## Target volume per atom of Si (P6_3/mmc) and the biaxial strain in the (0001) plane that yields it

This section determines the biaxial strain in the (0001) plane that gives Si (P6_3/mmc) a volume per atom of 20.22 Å³, within 0.10 Å³, from LDA calculations in SIESTA 5.4.2. The available settings are limited to 0, +1.5, +3 and +4.5 %.

Our starting point is +3 %, with a result of 20.94 Å³. The current value is too high. Since stretching a crystal usually gives it more volume, the next run uses +1.5 % and gives 20.42 Å³. We extend the step to 0 %, since the last change is in the right direction but insufficient. The result is 19.92 Å³. The search ends without a match. The neighbouring settings 0 % and +1.5 % bracket the target of 20.22 Å³, yet both results lie outside the tolerance. +1.5 % comes closest, at 20.42 Å³, and a straight line between the two results crosses the target near +0.9 %.